Calculations with r2SCAN in VASP 6.6.1 are used, one candidate at a time, to find which of 13 crystals of space group I4/m reaches a formation energy of −2.020 eV/atom, allowing 0.100 eV/atom. The table below lists the mean nearest-neighbour distance for each candidate, taken from earlier calculations.

```
candidate,mean nearest-neighbour distance (Å)
Sr2ZrNbO6,2.155
HfTiPb2O6,2.121
Nb5Se4,2.637
ZrW4N5,2.107
Nb5S4,2.516
ZrHf4N5,2.239
AlCu4,2.556
Ba2WPbO6,2.148
Sr2TaInO6,2.126
Ba2CuTeSe6,2.716
Nb5Te4,2.812
Hf5P4C,2.429
HfPbO3,2.012
```

Among crystals of space group I4/m, a larger mean nearest-neighbour distance has generally gone together with a higher formation energy in earlier results, which helps to decide which candidate to try. Starting with Nb5S4, the calculation gives −1.032 eV/atom. Since the result lies above the target, the next candidate should have a smaller mean nearest-neighbour distance. The crystal ZrHf4N5, with 2.239 Å, gives −1.990 eV/atom. This meets the target of −2.020 eV/atom within the tolerance, so this crystal is the match, after two runs.